# Which of the crystals of space group Cm reaches the wanted density?

Our aim is a crystal with a density of 4.77 g/cm³, within 0.06 g/cm³, among 12 crystals of space group Cm. We calculate candidates one after the other with GFN1-xTB in tblite 0.8.0. We already know the mean atomic mass of all candidates, as the following table shows.

| candidate | mean atomic mass (u) |
|---|---|
| Si4GeSnC6 | 31.31 |
| Si2Ge3C5 | 33.41 |
| GaAlAs2 | 61.64 |
| Ga4As2PN | 59.21 |
| Al5InAs5P | 54.61 |
| AlGa4InAs5P | 68.86 |
| Ga7SbAs7P | 72.83 |
| Al8AsP7 | 31.72 |
| TaSi4Ge5 | 65.64 |
| Al3As2P | 43.63 |
| Al2Ga3As4P | 59.38 |
| Si5Ge2Sn | 50.55 |

Earlier results for crystals of space group Cm show that those with a higher mean atomic mass mostly have a higher density, and this guides the choice. First we calculate AlGa4InAs5P and obtain 4.85 g/cm³. We are above the target and move to a lower mean atomic mass: GaAlAs2, at 61.64 u, yields 4.49 g/cm³. By linear estimate from the last two results, the target lies near a mean atomic mass of 67.26 u. The closest remaining candidate, TaSi4Ge5 at 65.64 u, gives 4.77 g/cm³. This crystal is the one the search looks for, so it ends here.